We have 13 crystals that contain lutetium to choose from. We want one with a maximum zone-centre phonon frequency without LO shift of 101.74 cm⁻¹, give or take 20.00 cm⁻¹. Each candidate is calculated in turn with PET-OMat-S in UPET 0.3.1.

First, the volume per atom of every candidate. Earlier calculations give these values:

```
candidate            volume per atom (Å³)
LaLuFe4 (F-43m)                    16.427
LaLuCrGa6 (F-43m)                  19.281
LuTlTe2 (R-3m)                     34.256
LuYMgAl (F-43m)                    24.080
Sr2LuIn (Heusler)                  35.728
LaLuO3 (P3m1)                      14.702
LuCo5 (P6/mmm)                     13.361
LuFeCoO4 (R3m)                     12.418
LuMnRh2 (Heusler)                  16.294
LuSbAs (C2)                        24.082
LuCuIN (P3m1)                      20.150
LuCo2 (cubic Laves)                14.620
LaLuH6 (R-3m)                       9.338
```

Earlier results give us a rule of thumb for crystals that contain lutetium. When the volume per atom is larger, the maximum zone-centre phonon frequency without LO shift is mostly lower. This guides which candidate we try.

First candidate: LuCo5. Its maximum zone-centre phonon frequency without LO shift is 291.71 cm⁻¹.

This is too high, so we go to a crystal with a larger volume per atom. That is LaLuCrGa6, with 19.281 Å³. Its result is 251.47 cm⁻¹.

We are above the target. So we look for a larger volume per atom. LuYMgAl, at 24.080 Å³, gives 235.04 cm⁻¹.

That is too high. So next we pick a crystal with a larger volume per atom: LuSbAs, at 24.082 Å³. It gives 209.88 cm⁻¹.

Too high. The next candidate should have a larger volume per atom. We choose LuTlTe2, whose volume per atom is 34.256 Å³, and get 131.43 cm⁻¹.

The result is too high. We move to a larger volume per atom and take Sr2LuIn (35.728 Å³). It gives 109.58 cm⁻¹.

It meets the target within the tolerance. We have found our crystal.